### Finding the biaxial strain in the (001) plane that gives Hg2TeS (P-4m2) a chosen density

The biaxial strain in the (001) plane is varied until the density of Hg2TeS (P-4m2), calculated with Stillinger-Weber in LAMMPS 22 Jul 2025, lies within 0.006 g/cm³ of 7.965 g/cm³. The choice is limited to -1, -0.5, 0, +0.5 and +1 %, since runs are possible only there.

At +1 %, the first run gives 7.947 g/cm³. So far the result is too low, and stretching a crystal usually lowers its density. The search therefore continues with +0.5 %, giving 7.976 g/cm³. The search ends without a match. Settings +0.5 % and +1 % are neighbours whose results enclose 7.965 g/cm³, yet both miss the tolerance. The best available is +0.5 % (7.976 g/cm³), and interpolating between the two gives about +0.69 %.